Screening crystals that contain tin for a target volume per atom

I want to find, among 9 crystals that contain tin, one with a volume per atom of 15.35 Å³, within 0.50 Å³. I compute the candidates one after another with PBE in VASP.

The candidates and their known mean atomic masses:

| candidate | mean atomic mass (u) |
|---|---|
| BeSn2S3 (P-62m) | 57.10 |
| Sn3C5 (Cmmm) | 52.02 |
| GeSn3Te4 (Pm) | 117.39 |
| Mg3SnN2 (P6/mmm) | 36.61 |
| RuSn3 (Fm-3m) | 114.30 |
| Si3Sn2 (P-4m2) | 64.33 |
| Mg3Sn2N2 (Immm) | 48.34 |
| SnBr4Cl (F-43m) | 78.96 |
| TiSn2Te3 (P-6m2) | 111.35 |

For crystals that contain tin, earlier results show the mean atomic mass and the volume per atom mostly rising together: a higher mean atomic mass, a larger volume per atom. I choose the candidates with this in mind.

I begin with SnBr4Cl and obtain a volume per atom of 27.65 Å³.

With the result above the target, I go to a lower mean atomic mass and calculate Mg3SnN2 (36.61 u). It gives 14.30 Å³.

Linear estimate from the last two results: the target at a mean atomic mass near 39.94 u. The closest remaining candidate is Mg3Sn2N2, with 48.34 u, and it yields 18.00 Å³.

Outcome: no crystal found. The window for the mean atomic mass set by the results and the search rule runs from 36.61 u to 48.34 u, and I have no untried candidate inside it. Closest result: Mg3SnN2, 14.30 Å³.